### Picking one of the crystals of space group P6/mmm by its shear modulus

The goal is a shear modulus of 15 GPa, within 3 GPa. The candidates are 8 crystals of space group P6/mmm. We calculate them one after the other with PET-OMAD-S, using UPET 0.3.1. For each candidate, the volume per atom is known from earlier work. Here are the values.

```
candidate   volume per atom (Å³)
LaIn3Si2                  23.672
BaLaAl2Si2                24.998
LiPt5                     17.152
SrGa2Pt3                  18.029
Hf3TiB8                    9.435
LaHg2                     25.121
LiZn2                     14.269
BaSrCd10                  24.716
```

Earlier results for crystals of space group P6/mmm show a pattern. Those with a larger volume per atom mostly have a lower shear modulus. This guides our choice.

1. The search begins with LiPt5, which gives 85 GPa.
2. The value is above the target. So the next crystal should have a larger volume per atom. LaIn3Si2 has 23.672 Å³, and it gives 5 GPa.
3. Too low. We move to a smaller volume per atom and choose SrGa2Pt3, whose volume per atom is 18.029 Å³. The result is 64 GPa.

The target was 15 GPa. Based on the results and the rule behind the search, the volume per atom of the wanted crystal should lie between 18.029 Å³ and 23.672 Å³. No candidate left to try has a volume per atom there. The nearest value came from LaIn3Si2: 5 GPa.